### Search among crystals of space group Pm-3m that contain nitrogen for a given density of states near the Fermi level

10 crystals of space group Pm-3m that contain nitrogen. Looking for a density of states near the Fermi level of 0.862 states/eV per atom (within 0.030 states/eV per atom). One calculation per candidate, PBE in VASP.

Known from earlier runs: the mean nearest-neighbour distance of each candidate. See the table.

\begin{tabular}{lr}
\hline
candidate & mean nearest-neighbour distance (Å) \\
\hline
Mn3PdN & 2.1294 \\
TlSn3N & 2.6567 \\
Hf4CN3 & 2.2811 \\
ZnIr3N & 2.2085 \\
Ti3GaN4 & 2.1374 \\
Co4N & 2.0148 \\
La3InN & 2.7822 \\
Hf3InN4 & 2.2986 \\
Ti3NbN4 & 2.1496 \\
Fe3NiN & 2.0441 \\
\hline
\end{tabular}

Among crystals of space group Pm-3m that contain nitrogen, earlier results link a larger mean nearest-neighbour distance to a lower density of states near the Fermi level in most cases. The choice follows this.

Run 1 is Hf3InN4. Its density of states near the Fermi level comes out at 0.276 states/eV per atom. Too low a result points to a smaller mean nearest-neighbour distance, and Co4N, at 2.0148 Å, is calculated next, yielding 1.351 states/eV per atom. Linear estimate for mean nearest-neighbour distance: 2.1439 Å. Ti3NbN4 is closest among those left, with 2.1496 Å. Value 0.445 states/eV per atom. Linear estimate: mean nearest-neighbour distance near 2.0876 Å. Nearest remaining candidate is Mn3PdN, at 2.1294 Å. Got 0.722 states/eV per atom. Under target, so smaller mean nearest-neighbour distance next. Candidate Fe3NiN, mean nearest-neighbour distance 2.0441 Å. Result: 0.988 states/eV per atom. Search stopped. The results so far and the search rule say the wanted crystal should have a mean nearest-neighbour distance between 2.0441 Å and 2.1294 Å. No untried candidate falls in that range. Closest result: Fe3NiN, with 0.988 states/eV per atom.